# Searching among crystals with the Heusler structure for a given net spin moment per atom

Among 15 crystals with the Heusler structure, we look for one whose net spin moment per atom comes to 0.89 μB, allowing 0.04 μB. The net spin moment per atom is obtained with WC in FLEUR MaX-R8.1, candidate by candidate. Geometries were taken from an earlier relaxation with PBEsol.

For every candidate the density of states near the Fermi level is already known from earlier calculations. The table below collects these values.

| candidate | DOS within 0.2 eV of the Fermi level (states/eV per atom) |
|---|---|
| NiRh2Sn | 1.3 |
| Co2NiGe | 1.3 |
| VFe2Sn | 1.1 |
| MnGaPt2 | 0.5 |
| FeRu2Si | 0.7 |
| MnPd2Ge | 0.5 |
| MnCo2Ge | 0.3 |
| CrAlFe2 | 1.9 |
| CoRu2Sn | 1.6 |
| AlFe2W | 0.8 |
| VMn2Sn | 0.6 |
| MnGaNi2 | 0.7 |
| AlNi2Ru | 1.5 |
| CrFe2Si | 1.4 |
| ZnCo2Ge | 0.7 |

For crystals with the Heusler structure, earlier results link a higher density of states near the Fermi level to a smaller net spin moment per atom in most cases. The choice of the next candidate follows this rule. We begin with MnGaPt2, which gives 1.01 μB. This is too high, so a crystal with a higher density of states near the Fermi level comes next: FeRu2Si, with 0.7 states/eV per atom. It gives 0.92 μB. This crystal is the one sought, and the search ends after two runs.